This section looks for a crystal among 9 crystals that contain zinc whose band gap is 4.111 eV, within 0.080 eV. Candidates are calculated one after another with M08-SO in VASP 6.6.1. These calculations start from structures that had already been relaxed with r2SCAN. Known values of mean atomic mass for all candidates are listed here.

\begin{tabular}{lrr}
\hline
candidate & structure & mean atomic mass (u) \\
\hline
Zn3Ga3SbAs2S3 & Cm & 64.4 \\
Zn3Cd2TeS4 & R3m & 67.7 \\
ZnSe & wurtzite & 72.2 \\
Zn3Be2TeS4 & R3m & 47.0 \\
Mg2Zn3TeS4 & R3m & 50.1 \\
ZnGaSbS & R3m & 72.2 \\
ZnGaAsS & R3m & 60.5 \\
ZnHgSe2 & Cm & 106.0 \\
Zn3Hg2TeS4 & R3m & 85.3 \\
\hline
\end{tabular}

Earlier results for crystals that contain zinc show that those with a higher mean atomic mass mostly have a smaller band gap. This guides the choice of candidates.

A first calculation for ZnGaSbS yields a band gap of 2.033 eV.

Since the value is below the target, a candidate with a lower mean atomic mass is chosen: Zn3Be2TeS4, at 47.0 u. Its result is 4.147 eV.

This crystal is the one that was looked for, found after two runs.